### The shear strain between [100] and [001] at which SiO2 (rutile) reaches a given mean nearest-neighbour distance

Question: at which shear strain between [100] and [001] does the mean nearest-neighbour distance of SiO2 (rutile) reach 1.7485 Å, within 0.0008 Å? Calculations with non-SCC DFTB in DFTB+ 25.1 answer it. Runs can be made only at 0, +1.2, +2.4 and +3.6 %. Settings in between cannot be run.

A first calculation at 0 % yields 1.7543 Å.

The first run used a setting at one end of the range. Its result was too high. Only settings on one side remain. The next run uses +1.2 % and gives 1.7490 Å. The result is close enough to the target 1.7485 Å. No further run is needed.